The question addressed was which of 9 crystals of space group P3m1 that contain germanium would have a band gap of 1.05 eV with a tolerance of 0.07 eV. Calculations with HSE06@PBE in GPAW were performed on one candidate at a time. The calculations used structures that had previously been relaxed with r2SCAN. The mean atomic mass of each candidate was already known and is listed in the following table.

| candidate | mean atomic mass (u) |
|---|---|
| SrGaGeH | 57.75 |
| Si3Ge2Sn | 58.04 |
| Si7GeC8 | 22.83 |
| Si5GeC6 | 23.76 |
| Si2Ge | 42.93 |
| GeC5 | 22.11 |
| SiGeSn4O8 | 50.25 |
| Si3GeO8 | 23.74 |
| SiGe | 50.36 |

Earlier work on crystals of space group P3m1 that contain germanium had shown a general tendency for a higher mean atomic mass to accompany a smaller band gap, and the search followed this tendency.

Si7GeC8 was calculated first, and its band gap was found to be 2.79 eV. To lower the result, a candidate with a higher mean atomic mass was selected, namely Si2Ge (42.93 u). It gave 1.06 eV. With this result the search was complete, as the crystal met the target.